At which share of Al replaced by As does the lattice parameter c of AlAgO2 (P6_3/mmc) come to 12.245 Å, within 0.010 Å? We settle this by calculations with PBEsol in the unnamed plane-wave code. Calculations are available only at the following settings: 0, 5.56, 12.5 and 25 %.

The search opens with a run at 0 %, which gives 12.189 Å.

The opening run was placed at the edge of the range of settings. Its result fell short of the target, which leaves only the settings on one side to explore. Moving to 12.5 % gives 12.251 Å.

That is close enough to the target of 12.245 Å, and the search stops.

An interpolation between the runs places the exact value of 12.245 Å at roughly 11.29 %.